Biaxial strain in the (001) plane and the strain normal to the plane of SiGeSn2 (P-4m2)

This section asks one question. What biaxial strain in the (001) plane gives SiGeSn2 (P-4m2) a strain normal to the plane of −1.2 %, within 0.1 %? Runs with MACE-MPA-0 in MACE settle it. The available settings are -1, -0.5, +0.5 and +1 %. No others can be used.

The first run, at +0.5 %, gives −0.6 %.
The value so far is too high. It is known that a crystal that is stretched in a plane usually gets thinner across it. The next run therefore used +1 % and gave −1.2 %.
The value falls within the tolerance. The search took two runs in all.